We seek the biaxial strain in the (0001) plane at which BaO (NiAs type) has a mean nearest-neighbour distance of 2.771 Å. A deviation of 0.001 Å is accepted. The mean nearest-neighbour distance is calculated with PBE, using VASP. Calculations are available only at the following settings: -1, -0.5, 0, +0.5 and +1 %.

We begin at +0.5 %. The result is 2.764 Å.

So far the result is too low. It is known that stretching a crystal usually moves its atoms apart. The search therefore moves to +1 %. The value there is 2.771 Å. This lies within the tolerance of the target, so the search ends.